**Searching crystals with the spinel structure for a target minimum direct gap**

Which of 14 crystals with the spinel structure has a minimum direct gap of 0.7 eV, within 0.1 eV? We calculated the minimum direct gap with PBEsol in GPAW, one candidate at a time. All structures were first relaxed with PBE.

The table gives the mean atomic mass, known beforehand for all candidates.

```
candidate  mean atomic mass (u)
ZnIn2O4                    51.3
ZnAl2Se4                   62.2
In2CdO4                    58.0
MgIn2O4                    45.4
HgAl2Se4                   81.5
MgGa2O4                    32.5
ZnGa2O4                    38.4
Al2CdS4                    42.1
ZnAl2O4                    26.2
Al2CoO4                    25.3
CaBi2O4                    74.6
Al2CdTe4                   96.7
Sc2ZnO4                    31.3
Ga2CoO4                    37.5
```

For crystals with the spinel structure, earlier results show that the minimum direct gap is mostly smaller where the mean atomic mass is higher. The search made use of this.

For In2CdO4, the first candidate, the minimum direct gap is 0.9 eV. To lower the result, we chose CaBi2O4, whose mean atomic mass is higher (74.6 u). This gives 1.7 eV. For CaBi2O4, the value went the wrong way. The mean atomic mass alone does not decide the result. To lower the result, we chose Al2CdTe4, whose mean atomic mass is higher (96.7 u). This gives 0.7 eV. The result lies within the tolerance. This crystal is the one sought for a target of 0.7 eV, found after three runs.